Adjusting biaxial strain in its plane to reach a specified mean nearest-neighbour distance in Mo3Se5S (single layer)

Target: a mean nearest-neighbour distance of 2.479 Å (tolerance 0.001 Å) for Mo3Se5S (single layer), to be reached by adjusting the biaxial strain in its plane. Method CHGNet 0.3.0+D3(BJ), code the chgnet package. Calculations are limited to -0.75, 0, +0.75 and +1.5 %.

Starting at 0 % gives 2.481 Å. The search moves to -0.75 %, because the value is too high and stretching a crystal usually moves its atoms apart. At -0.75 % the result is 2.476 Å. Result: no setting within tolerance. Best available is 0 % at 2.481 Å. The target of 2.479 Å falls between -0.75 % and 0 %, and a linear fit between them gives about -0.30 %.